Which strain along [110] under uniaxial stress gives AlN (rock salt) a minimum direct gap of 6.694 eV? We accept any result within 0.006 eV. To find out, we run SCAN+rVV10 calculations in VASP. Only the following settings can be chosen for a run: -3, -2, -1 and 0 %.

First we try 0 %. We obtain 6.633 eV.

A result that is too low at the outermost setting leaves only one direction open. The subsequent run therefore used -1 %, for which the value was 6.690 eV. This result is within the tolerance. No more runs are needed.